The task is to find the pressure that brings the minimum direct gap of NaBr (rock salt) to 5.43 eV within 0.03 eV. I use r2SCAN in Quantum ESPRESSO 7.5 for each run. The structures used here had already been relaxed with PBEsol. I can only carry out calculations at 0, 2, 4 and 6 GPa and at no other setting.

The first run, at 0 GPa, gives 4.94 eV. I began with the setting at the end of the range. The value there is too low, so the remaining candidates all lie on one side, and I continue with 2 GPa, which gives 5.21 eV. A straight line through the last two runs reaches the target at about 3.6 GPa. The nearest available setting is 4 GPa, which gives 5.43 eV. The result lies within the tolerance, and I end the search.